Which of 12 crystals that contain mercury reaches a formation energy of −0.104 eV/atom, within 0.020 eV/atom? To answer this, the formation energy is calculated with PBE in GPAW, one candidate after another.

For all candidates the mean atomic mass is known in advance, as the following table shows.

```json
[
  {"candidate": "Zn2Hg2TeSeS2", "structure": "Pm", "mean atomic mass (u)": 100},
  {"candidate": "Mg2Hg2TeSe3", "structure": "P3m1", "mean atomic mass (u)": 102},
  {"candidate": "CdCo4HgO8", "structure": "F-43m", "mean atomic mass (u)": 48},
  {"candidate": "Na2Hg", "structure": "I4/mcm", "mean atomic mass (u)": 82},
  {"candidate": "Cr2HgS4", "structure": "spinel", "mean atomic mass (u)": 62},
  {"candidate": "Cd5Hg3Te8", "structure": "Cm", "mean atomic mass (u)": 137},
  {"candidate": "HgPbTe2", "structure": "P-4m2", "mean atomic mass (u)": 166},
  {"candidate": "HgPd", "structure": "P2_13", "mean atomic mass (u)": 154},
  {"candidate": "ZnHgTeSe", "structure": "P3m1", "mean atomic mass (u)": 118},
  {"candidate": "HgSn2Te2Se", "structure": "P3m1", "mean atomic mass (u)": 129},
  {"candidate": "HgPt", "structure": "P4/mmm", "mean atomic mass (u)": 198},
  {"candidate": "ZnHgSe2", "structure": "R-3m", "mean atomic mass (u)": 106}
]
```

The choice of candidates is guided by earlier results for crystals that contain mercury, in which the formation energy is mostly higher where the mean atomic mass is higher.

Starting with Zn2Hg2TeSeS2, the calculation gives a formation energy of −0.409 eV/atom. The result lies below the target, so the next candidate should have a higher mean atomic mass. This is HgPd, whose mean atomic mass is 154 u, and it yields −0.118 eV/atom. The search therefore ends with this crystal, which matches the target of −0.104 eV/atom after two runs.